Here we search for one setting. What biaxial strain in the (100) plane brings the density of Zn3BeCd4Te8 (Pm) to 6.12 g/cm³? We accept any result within 0.01 g/cm³. The runs use the unnamed code with LDA. Runs are possible at -2, -1, 0, +1 and +2 %, and at no other setting.

Run one, at 0 %, gives 5.99 g/cm³.

So far the value is too low. Since stretching a crystal usually lowers its density, the search moves to -1 %. That run gives 6.06 g/cm³.

From a straight line through the last two results, we expect the target near -1.9 %. The nearest setting on offer is -2 %. There we get 6.12 g/cm³.

This is within the tolerance, and the search ends. In total we made three runs.